Searching among films with (001) faces that contain sulfur for a particular work function

My aim was a crystal with a work function of 2.96 eV, within 0.08 eV, chosen from 9 films with (001) faces that contain sulfur. I calculated each candidate's work function in turn with PBEsol in VASP.

For each candidate, the mean nearest-neighbour distance is known from earlier calculations. Here are the values.

\begin{tabular}{lrrr}
\hline
candidate & crystal structure & film & mean nearest-neighbour distance (Å) \\
\hline
MnS(001) & – & 12 Å, Mn at the surface & 2.437 \\
CoSbS(001) & Pbca & 5.8 Å & 2.253 \\
Ni3TeS2(001) & – & 14 Å, Te at the surface & 2.297 \\
YScS2(001) & – & 11 Å, Sc at the surface & 2.607 \\
NbPS(001) & Immm & 6.0 Å & 2.420 \\
LaYS2(001) & – & 11 Å, La at the surface & 2.739 \\
NiS2(001) & Pa-3 & 11.0 Å & 2.154 \\
NiSbS(001) & P2\_13 & 11.7 Å & 2.352 \\
Mn3Cd2S5(001) & – & 12 Å, Cd at the surface & 2.458 \\
\hline
\end{tabular}

To pick the next candidate, I leaned on a pattern seen in earlier results for films with (001) faces that contain sulfur: where the mean nearest-neighbour distance is larger, the work function is mostly smaller.

First up is MnS(001), with a work function of 4.04 eV. The value is too high, so the next candidate has a larger mean nearest-neighbour distance: LaYS2(001), at 2.739 Å, giving 2.11 eV. The linear estimate from the last two results is a mean nearest-neighbour distance of about 2.606 Å. YScS2(001), with 2.607 Å, is nearest among those left and gives 2.97 eV. This crystal fits the target of 2.96 eV, and I stopped there after three runs.